TiC (rock salt): pressure required for a given volume per atom

At which pressure does the volume per atom of TiC (rock salt) come to 10.085 Å³, within 0.020 Å³? This is determined by calculations with PET-MAD-S 1.6 in UPET. Calculations are restricted to the settings 0, 2, 4 and 8 GPa.

The first run, at 2 GPa, gives 10.169 Å³.

The result so far is too high, and pressure lowers the volume per atom. On that basis the search continues with 4 GPa, which returns 10.089 Å³. This is within tolerance of the target, and the search ends.